A chosen volume per atom sought among crystals with the rock-salt structure

A crystal with a volume per atom of 8.657 Å³, within 1.000 Å³, was sought among 14 crystals with the rock-salt structure. The volume per atom was calculated for one candidate after another with SevenNet-l3i5+D3(BJ) in SevenNet.

Below, each candidate is given with its mean atomic mass, which was known in advance.

```
candidate  mean atomic mass (u)
CsCl                         84
CdS                          72
BaO                          77
SrSe                         83
BaS                          85
ZnO                          41
SrS                          60
MgO                          20
SrO                          52
CsF                          76
RbBr                         83
SrTe                        108
KF                           29
CaS                          36
```

For crystals with the rock-salt structure, a higher mean atomic mass has been found in earlier results to go mostly with a larger volume per atom. The choice was guided by this. The first calculation was done for CaS and gave a volume per atom of 22.419 Å³. The result exceeded the target, and MgO, whose mean atomic mass was 20 u, was chosen for its lower mean atomic mass. It gave 9.290 Å³. With this value the target of 8.657 Å³ is reached within the tolerance, and this crystal was taken as the answer after two runs.